The task is to find the strain along [100] under uniaxial stress for which the band gap of BN (Fmm2) equals 4.681 eV, allowing 0.006 eV. Runs are done with HSE06 in VASP. These calculations use geometries relaxed earlier with rev-vdW-DF2. We are restricted to -2.4, -1.2, 0, +1.2 and +2.4 %. Any other setting cannot be run.

At 0 % the result is 4.641 eV. Too low so far, and one run does not show which way to move. Second run at −1.2 %: 4.606 eV. Drawing a straight line through the last two points puts the target near +1.4 %. The closest setting on offer is +1.2 %. Result: 4.666 eV. Moving on in the same direction to +2.4 %, since the last step fell short, gives 4.681 eV. This is close enough to 4.681 eV, so the search ends here, after four runs.